Among 12 crystals of space group Pm, we want one whose volume per atom is 10.7 Å³, within 0.9 Å³. The volume per atom comes from r2SCAN calculations in VASP, one crystal at a time.

The table below lists the known mean atomic mass of each candidate.

| candidate | mean atomic mass (u) |
|---|---|
| MgCdCu2O4 | 40.98 |
| Ni2Mo2SiGe3 | 69.41 |
| ZnAl2GeN4 | 31.00 |
| Pd4Ge2SnPb | 112.11 |
| Al2Ga2PN3 | 33.30 |
| ZnCd4HgTe6 | 123.43 |
| AlGaTl4Sb6 | 137.07 |
| Pt3WSi4 | 110.18 |
| La2Y2N3F3 | 55.46 |
| NiPd2PtSi4 | 72.37 |
| FeCo2NiB4 | 34.46 |
| ZrHfTa2O8 | 63.30 |

Which candidate comes next? For crystals of space group Pm, earlier results help. A higher mean atomic mass there mostly means a larger volume per atom. For NiPd2PtSi4, the first candidate, the volume per atom is 14.2 Å³. This is too high. So we pick a crystal with a lower mean atomic mass: La2Y2N3F3, with 55.46 u. It gives 16.2 Å³. La2Y2N3F3 gives a result further from the target. This contradicts the rule of thumb. Other things besides the mean atomic mass matter. We keep searching. To bring the value down, I chose ZnAl2GeN4, with a lower mean atomic mass of 31.00 u, and it gave 10.9 Å³. This matches the target of 10.7 Å³. The search ends here.